At which biaxial strain in the (0001) plane does the minimum optical phonon frequency of TaWMoN3 (R3) come to 149.4 cm⁻¹, within 0.7 cm⁻¹? This is answered with calculations in the unnamed plane-wave code, using r2SCAN. Runs can be carried out at -1.5, -0.75, 0 and +0.75 % and at no other settings.

The search starts at −1.5 %. The result is 160.7 cm⁻¹. With the starting setting at the edge of what is available and its result above the target, the search can only proceed in one direction. It moves to −0.75 %, where the calculation returns 155.7 cm⁻¹. By a linear estimate, the target lies at about +0.19 %. We take the nearest available setting, 0 %. The result is 151.2 cm⁻¹. The last step moved toward the target but fell short. So the next setting is +0.75 %, further along. The result is 147.8 cm⁻¹. Between 0 % and +0.75 % the result passes the target of 149.4 cm⁻¹. Neither of these neighbouring settings lands within the tolerance. There is no further setting between them. The closest is +0.75 %, giving 147.8 cm⁻¹. Linear interpolation places the target at about +0.40 %.

Here is the complete list of runs described above. They appear in the order in which they were carried out.

| strain (%) | min. optical phonon at Γ (cm⁻¹) |
|---|---|
| −1.5 | 160.7 |
| −0.75 | 155.7 |
| 0 | 151.2 |
| 0.75 | 147.8 |